## Finding the biaxial strain in the (001) plane that gives Si3GeO8 (Immm) a chosen maximum zone-centre phonon frequency without LO shift

The aim is to find the biaxial strain in the (001) plane at which Si3GeO8 (Immm) has a maximum zone-centre phonon frequency without LO shift of 903.78 cm⁻¹, within 3.00 cm⁻¹. Each run is a PBEsol calculation in VASP. The available settings are -1.5, -0.75, 0, +0.75 and +1.5 %, and no others can be run.

A first run at +1.5 % gives 884.22 cm⁻¹. The result of the first run, taken at an end of the available settings, is too low. This leaves the settings on one side only. With +0.75 %, the calculation gives 893.02 cm⁻¹. Drawing a straight line through the last two results puts the target near −0.17 %. The next run is at 0 %, the nearest setting available, and gives 904.39 cm⁻¹. This is within the tolerance, and the search ends after three runs.